# Identifying one of the crystals that contain titanium with a specified maximum atomic spin moment

Of 10 crystals that contain titanium, the one whose maximum atomic spin moment equals 0.35 μB to within 0.08 μB is to be identified. Calculations are done singly, with SCAN using VASP 6.6.1. For each candidate, the volume per atom is available from earlier work and is summarised here.

```
candidate          volume per atom (Å³)
HfTiCrN3 (I4mm)                   10.09
Ti3VN4 (Pm-3m)                     9.44
TiGa2 (P6/mmm)                    15.32
LaTiAl2O6 (P-3m1)                 11.52
TiAl (WC type)                    16.54
TiCo (CsCl type)                  13.25
Sr2TiRuO6 (I4/m)                  11.98
SrEuTi2O6 (Fm-3m)                 11.90
TiVP2 (Imm2)                      14.31
Ti2MnOs (Heusler)                 13.77
```

The choice is guided by a trend seen in earlier results for crystals that contain titanium: where the volume per atom is larger, the maximum atomic spin moment is mostly smaller.

1. Starting with TiVP2, the result was 0.63 μB.
2. Too high. Following the rule of thumb, TiGa2 was chosen next for its larger volume per atom of 15.32 Å³, and it gave 0.39 μB.

This identifies the crystal in question, and no further candidates were examined.